## Screening crystals of space group Cmm2 that contain carbon for a target density

Using r2SCAN in VASP 6.6.1, I went through 12 crystals of space group Cmm2 that contain carbon one at a time to find one with a density of 6.284 g/cm³, allowing 0.200 g/cm³.

The mean atomic mass of each candidate was already known and is listed below.

```
candidate,mean atomic mass (u)
TaSi3Ge2C2,54.31
Hf3Ge2PbC2,113.99
Si3Ge2SnC2,46.53
Si5Sn2C,48.73
Zr3HfGe2C2,77.68
Si5C3,22.06
ZrSi3Ge2C2,43.10
Zr3TaGe2C2,77.99
HfSi3Ge2C2,54.00
Si5GeC2,29.63
Mo3Ge2PbC2,83.04
Zr3Ge2PbC2,81.27
```

Earlier results for crystals of space group Cmm2 that contain carbon showed that those with a higher mean atomic mass mostly had a higher density, so I used that to guide the choice.

The first candidate was Si5GeC2, and its density came out as 3.260 g/cm³. Too low, so I moved to a higher mean atomic mass and tried Zr3HfGe2C2, whose mean atomic mass is 77.68 u. The result was 6.147 g/cm³. The result was within the tolerance, so the search among the crystals ended here after two runs.